Our goal here is a volume per atom of 12.63 Å³ for V3Co (Pm-3n), within 0.03 Å³. We vary the biaxial strain in the (110) plane and calculate each setting with MEAM in LAMMPS. The runs are limited to -2, -1, 0, +1 and +2 %, and nothing in between.

We start at +1 % and get 13.07 Å³. Right now we are too high. Here the physics helps: stretching a crystal usually gives it more volume. That points us to -1 %, which gives 12.78 Å³.

A straight line through the last two runs hits the target at about -2.0 %. The nearest setting we can use is -2 %, and it gives 12.64 Å³. This one lands close enough to 12.63 Å³, inside the tolerance, and the search ends.